Locating the strain along [11-20] under uniaxial stress that yields a desired volume per atom for ScIn3O6 (R3)

This section locates the strain along [11-20] under uniaxial stress at which the calculated volume per atom of ScIn3O6 (R3) equals 12.90 Å³, within 0.01 Å³. All runs use MACE-MPA-0 in MACE. The accessible settings are restricted to -2, -1, 0 and +1 %.

Starting from 0 %, the calculation gives 12.93 Å³.

-1 % is chosen next because the value is too high and stretching a crystal usually gives it more volume. This run gives 12.89 Å³.

This value falls inside the tolerance, which concludes the search.